## Matching a desired maximum zone-centre phonon frequency without LO shift within a set of crystals that contain selenium

To find a crystal among 12 crystals that contain selenium whose maximum zone-centre phonon frequency without LO shift is 284 cm⁻¹, within 20 cm⁻¹, we run PBEsol calculations in the unnamed code for one candidate at a time.

We already know the mean atomic mass of every candidate, as the table below shows.

```
candidate           mean atomic mass (u)
Ag2H6SeSO10 (P1)                   24.64
Zn5TeSeS3 (R3m)                    62.97
Zn3Be2SeS4 (I-4m2)                 42.14
Hg2TeSe (R3m)                     151.94
Mg2ZnCdSe4 (I-42m)                 67.79
Hg2TeSe (P3m1)                    151.94
KLiSe (P4/nmm)                     41.67
Zn3Be2SeS4 (R3m)                   42.14
LiAsSe2 (R-3m)                     59.95
Zn2AlAgSe4 (I-42m)                 72.69
AlCuSe2 (R-3m)                     62.12
Zn4Se3S (R3m)                      66.31
```

Earlier results for crystals that contain selenium show that those with a higher mean atomic mass mostly have a lower maximum zone-centre phonon frequency without LO shift. This guides the choice of the next candidate. The first candidate is Zn3Be2SeS4 (R3m), and its maximum zone-centre phonon frequency without LO shift comes out as 618 cm⁻¹. The value lies above the target, so the next candidate should have a higher mean atomic mass. We choose LiAsSe2 (59.95 u) and obtain 278 cm⁻¹. That settles the search: this crystal is the one that was looked for.